### Finding a crystal with a chosen electronic permittivity among crystals of space group I-4

I look for an electronic permittivity of 7.88, within 0.20, among 10 crystals of space group I-4. Each candidate is calculated separately with PBE in VASP. Known minimum direct gaps of the candidates, from earlier calculations:

| candidate | minimum direct gap (eV) |
|---|---|
| Si5GeN8 | 3.7 |
| Al2CdTe4 | 1.6 |
| SnCO4 | 3.2 |
| ZnGa2Se4 | 1.4 |
| GaPO4 | 4.9 |
| Al2CuAgS4 | 1.6 |
| BPO4 | 7.4 |
| SrCaTiSnO6 | 2.8 |
| ZrHfSn2O8 | 3.0 |
| LiPbBO4 | 1.7 |

My choice follows earlier results for crystals of space group I-4, in which the electronic permittivity is mostly lower where the minimum direct gap is larger.

First candidate: Al2CuAgS4. Result: 6.26.

That is below the target. Next is ZnGa2Se4, with a smaller minimum direct gap of 1.4 eV. Result: 7.70.

This crystal fits, which ends the search.